# Identification of a crystal with a specified effective hole mass among crystals of two elements

The aim is to identify which of 13 crystals of two elements has an effective hole mass of 2.4 mₑ within 0.1 mₑ. Candidates are calculated one after another with r2SCAN in VASP.

Values of band gap from earlier calculations are given for each candidate in the following table.

| candidate | structure | band gap (eV) |
|---|---|---|
| SiGe2 | Imma | 0.617 |
| Na2Se | antifluorite | 2.689 |
| Sc2Se3 | Pnma | 0.506 |
| Si3Ge2 | Imm2 | 0.591 |
| AlSb | zinc blende | 1.490 |
| TlF | rock salt | 2.365 |
| Cs3As | Fm-3m | 1.219 |
| SnO2 | Pa-3 | 1.566 |
| SiO2 | P4_2/mnm | 6.491 |
| Ta3N5 | Imm2 | 1.713 |
| Ga4Br7 | R-3m | 2.401 |
| HfSe2 | Pca2_1 | 1.133 |
| SiO2 | Fddd | 6.397 |

Among crystals of two elements, earlier results show that the effective hole mass is mostly larger where the band gap is larger. The candidates are chosen with this in mind.

The first candidate is Si3Ge2, for which an effective hole mass of 0.2 mₑ is obtained. This result is below the target, so a crystal with a larger band gap is taken next: SiO2 (Fddd), whose band gap is 6.397 eV. It gives 2.4 mₑ. This crystal is therefore accepted as the one looked for, and the search is concluded.